Which of 10 crystals with the hcp structure has a Fermi velocity of 5.50 ×10⁵ m/s, within 0.20 ×10⁵ m/s? We calculated the Fermi velocity with optB88-vdW in CP2K, one candidate at a time.

Earlier calculations give the volume per atom of every candidate. These values are listed below.

```
candidate  volume per atom (Å³)
Y                         32.17
Ti                        17.13
Os                        14.25
Ta                        18.67
Ru                        13.84
Re                        14.92
Hf                        22.37
Zr                        23.42
Sc                        24.12
Au                        17.98
```

Among crystals with the hcp structure, a larger volume per atom mostly goes with a lower Fermi velocity, according to earlier results. This trend guided the search.

Sc was calculated first. It gives 2.33 ×10⁵ m/s. The value is too low. The next candidate, Ta, has a smaller volume per atom of 18.67 Å³ and gives 4.91 ×10⁵ m/s. A straight line through the last two results puts the target at a volume per atom of about 17.42 Å³. Of the remaining candidates, Ti comes nearest (17.13 Å³). It gives 2.45 ×10⁵ m/s. For Ti, the value went the wrong way. The volume per atom alone does not decide the result. To raise the result, we chose Ru, whose volume per atom is smaller (13.84 Å³). This gives 6.79 ×10⁵ m/s. A straight line through the last two results points to a volume per atom near 14.82 Å³. The nearest candidate left is Re (14.92 Å³), and it gives 5.43 ×10⁵ m/s. The result is within the tolerance, so the search ends with this crystal after five runs.